Tuning the lattice parameter c of La2Ti3ZnO10 (I-4m2) by pressure

Calculations with PBE in Quantum ESPRESSO 7.5 are used to find the pressure that gives La2Ti3ZnO10 (I-4m2) a lattice parameter c of 26.82 Å, with a tolerance of 0.09 Å. Runs are available at 0, 4, 8 and 12 GPa and at no intermediate or further settings.

The first calculation is done at 0 GPa and gives 27.40 Å.

The result so far is too high. Since pressure usually shortens the lattice parameters, the next run used 4 GPa, which gave 26.81 Å. This meets the target within the tolerance. The search stops here, with two runs made in total.